Matching a target formation energy within crystals that contain phosphorus

10 crystals that contain phosphorus are candidates. Target formation energy: −0.7465 eV/atom, within 0.1000 eV/atom. Each is calculated in turn with MACE-MPA-0+D3(BJ) in MACE.

The candidates, with mean atomic mass as already known:

```
candidate    structure  mean atomic mass (u)
Al2AsPO8           I-4                    24
InP        zinc blende                    73
In8As5P3            P2                    87
Ga5AsP4            R3m                    55
AlPO4           P3_121                    20
Ga5InAs5P           Cm                    72
SiGeP2              Cm                    41
Cd2P2O7           C2/m                    36
InAgP2O6            C2                    38
SiGe5P6             Cm                    48
```

The choice is guided by earlier results for crystals that contain phosphorus: where the mean atomic mass is higher, the formation energy is mostly higher.

Start with SiGe5P6. Its formation energy is −0.0273 eV/atom. To bring the result down, Cd2P2O7 was tried, having a lower mean atomic mass of 36 u. It gives −2.1149 eV/atom. By a straight line through the last two points, the target lies near 44 u in mean atomic mass. SiGeP2 (41 u) is nearest and gives −0.0753 eV/atom. The last two results, joined by a straight line, reach the target at a mean atomic mass of approximately 39 u. The next candidate is therefore InAgP2O6 (38 u), giving −1.6698 eV/atom. For the wanted crystal, the search rule and the results so far give a mean atomic mass between 38 u and 41 u. All untried candidates lie outside this range, so the search ends without a match. SiGeP2 came closest, at −0.0753 eV/atom.